Using r2SCAN in VASP 6.6.1, I look for the biaxial strain in the (0001) plane at which ZnS (P6_3mc) reaches a minimum direct gap of 2.373 eV, within 0.020 eV. Runs are available at 0, +1, +2 and +3 % and at no other settings.

Run one, at 0 %: 2.728 eV. My first run used the setting at one end of the range, and its result came out too high. That leaves only settings on one side, so I ran +2 % next, which gives 2.492 eV. A straight line through the last two runs reaches the target at about +3.0 %. The nearest available setting is +3 %, which gives 2.370 eV. This result lies within the tolerance of the target, and I stop after three runs.